Our aim is to find the biaxial strain in the (110) plane at which PdSe2 (Pa-3) has a volume per atom of 19.21 Å³, within 0.02 Å³. To this end we carry out a series of PET-OMAD-S calculations in UPET 0.3.1. We should keep in mind that runs are possible only at -1.5, -0.75, 0, +0.75 and +1.5 %.

Our first run is made at 0 % and returns 19.39 Å³.

We know that stretching a crystal usually gives it more volume. With the current value too high, this points us toward -0.75 %, and the run there gives 19.30 Å³.

A straight line through the last two runs reaches the target at about -1.50 %. The nearest available setting is -1.5 %, which gives 19.20 Å³.

Since this is within the tolerance of the target, the search ends at this point.

To summarise the procedure, the table lists every run described so far, in the sequence in which it was performed.

| strain (%) | volume per atom (Å³) |
|---|---|
| 0 | 19.39 |
| -0.75 | 19.30 |
| -1.5 | 19.20 |